Finding the thickness of a film with (0001) faces at which LiNbO3 (R-3) reaches a target band gap

At which thickness of a film with (0001) faces does the band gap of LiNbO3 (R-3) come to 4.071 eV, within 0.005 eV? This was determined from PBEsol calculations in VASP. Only the settings 4.7, 9.4, 14.2 and 18.9 Å are accessible in the present set of runs.

A first calculation at 14.2 Å results in 3.970 eV. The value falls short of the target, and with a single run the direction is unknown. At 18.9 Å, a second calculation gives 3.969 eV. That step moved away from the target. Reversing direction to 9.4 Å yields 4.034 eV. Continuing beyond the previous setting to 4.7 Å gives 4.074 eV. This lies within the tolerance, and the search for 4.071 eV ended after four runs.